## The formation energy of crystals of space group Amm2: finding a suitable crystal

Our task is to find, among 13 crystals of space group Amm2, a crystal whose formation energy equals -0.34 eV/atom within 0.08 eV/atom. Calculations with r2SCAN in VASP 6.6.1 are carried out for one candidate at a time. Earlier calculations provide the mean nearest-neighbour distance for every candidate. These values are collected below.

```
candidate   mean nearest-neighbour distance (Å)
MgZn3O4                                    1.94
Nb6SiC2N3                                  2.26
RbScHf2O6                                  2.09
PdPtSi                                     2.45
Ti3Cu5IrW                                  2.58
La2Pd4As3P                                 2.61
Ta3Nb3Si4                                  2.53
ZrTi2WSi8                                  2.51
GeSiO3                                     1.75
Fe4NiCu2Pt                                 2.52
TaW2MoN4                                   2.18
In4AsP3                                    2.57
PtWMoSi3                                   2.56
```

The choice is guided by a tendency seen in earlier results for crystals of space group Amm2: a larger mean nearest-neighbour distance mostly goes with a higher formation energy.

The first calculation, for PtWMoSi3, yields a formation energy of -0.04 eV/atom. Too high a value calls for a smaller mean nearest-neighbour distance. The next candidate is PdPtSi, at 2.45 Å, and it yields -0.67 eV/atom. From a linear estimate based on the last two results, the target should lie at a mean nearest-neighbour distance of about 2.51 Å. The nearest candidate left is ZrTi2WSi8 (2.51 Å), which gives -0.39 eV/atom. This crystal is therefore the one sought, and the search ends here.